Here we search for the share of Ni replaced by Cu at which the lattice parameter c of Co3Ni4Pt (P4/mmm) equals 14.211 Å to within 0.005 Å, using EAM in LAMMPS. The settings we can compute are limited to 0, 6.25, 12.5 and 25 %.

At 6.25 %, the first run gives 14.121 Å. The result is too low, and with just one run the direction is unclear. We therefore try 0 %, which gives 14.103 Å.

The direction was wrong. A run on the other side at 12.5 % gives 14.145 Å. Drawing a straight line through the last two results puts the target at about 32.1 %. We run at 25 %, the closest setting available, and get 14.211 Å. This meets the target of 14.211 Å within the tolerance, so no further runs are needed.